**Finding the strain along [11-20] under uniaxial stress at which SiGe (P3m1) reaches a target volume per atom**

The volume per atom of SiGe (P3m1) depends on the strain along [11-20] under uniaxial stress. Using Tersoff in LAMMPS, we search for the setting that brings it to 21.560 Å³, within 0.020 Å³. Only the settings 0, +1.2, +2.4 and +3.6 % can be used in the calculations.

The run at 0 % serves as a starting point and gives 21.275 Å³. Because the current value is too low and stretching a crystal usually gives it more volume, the setting is moved accordingly. The run at +2.4 % gives 21.565 Å³. The result falls within the tolerance, and the search stops after two runs. Exactly 21.560 Å³ would be expected at about +2.36 %, by interpolation between the runs.